### TaNb2VN4 (Pmm2): finding the biaxial strain in the (001) plane that gives the wanted density

Here we look for a biaxial strain in the (001) plane that brings the density of TaNb2VN4 (Pmm2) to 9.05 g/cm³. The tolerance is 0.02 g/cm³. The runs use r2SCAN+rVV10 in VASP. Only a fixed set of settings can be run: 0, +1, +2 and +3 %.

We start at 0 %. The result is 9.46 g/cm³. With the value too high, we look to what we know: stretching a crystal usually lowers its density. This points to +2 %, which gives 9.19 g/cm³. From the last two runs, a linear estimate puts the target at about +3.0 %. We take +3 %, the closest available. It gives 9.06 g/cm³. Good, that is within the tolerance. No more runs are needed.